A worked search: the effective electron mass of crystals of space group P-3m1

Which of 13 crystals of space group P-3m1 had an effective electron mass of 0.241 mₑ, within 0.040 mₑ? To find out, we calculated the effective electron mass of one candidate at a time, using PBEsol in Quantum ESPRESSO.

The following table shows the band gap for each candidate, taken from earlier calculations.

```
candidate	band gap (eV)
SrAg2Se2	0.415
ScIn2N3	1.216
ScGa2InO6	2.162
Cs2Al2Sb2O7	3.565
SrCa2Te3	1.360
LaYSc2O6	3.258
Hf2CN4	2.518
CaMg2N2	2.149
YAl2InO6	2.672
Ag2PtF6	1.733
MgZn2P2	0.463
Y3Sc2InN6	0.415
CaAl2C2	0.750
```

We used a trend seen in earlier results for crystals of space group P-3m1: those with a larger band gap mostly had a larger effective electron mass. This guided which candidate we picked. We started with Hf2CN4. Its effective electron mass was 1.094 mₑ. We were above the target. Following the rule of thumb, we tried SrAg2Se2, whose band gap of 0.415 eV is smaller. The result was 0.071 mₑ. Using a linear estimate from the last two results, we expected the target at a band gap of about 0.764 eV. Among the remaining candidates, CaAl2C2 was nearest, at 0.750 eV. It gave 0.375 mₑ. We drew a straight line through the last two results. It reached the target at a band gap of about 0.602 eV, so we took MgZn2P2, the closest remaining candidate at 0.463 eV. It gave 0.206 mₑ. The value lay within the tolerance, so this crystal was the one, and the search was complete after four runs.